**On the choice of biaxial strain in the (0001) plane for a specified mean nearest-neighbour distance in SnS2 (CdI2 type)**

For SnS2 (CdI2 type), the biaxial strain in the (0001) plane is sought at which the mean nearest-neighbour distance equals 2.5704 Å within a tolerance of 0.0020 Å. The calculations use SevenNet-l3i5+D3(BJ) in SevenNet. At settings other than -2, -1, 0, +1 and +2 %, no runs could be done.

Starting at 0 %, one obtains 2.5802 Å.

The current result is too high, and stretching a crystal usually moves its atoms apart. This fixes the side on which the next setting is chosen. At -2 % the calculation gives 2.5631 Å.

A straight line fitted through the two latest points meets the target near -1.1 %. The closest setting available, -1 %, yields 2.5716 Å.

The result therefore agrees with the target of 2.5704 Å within the tolerance, and no further run is needed.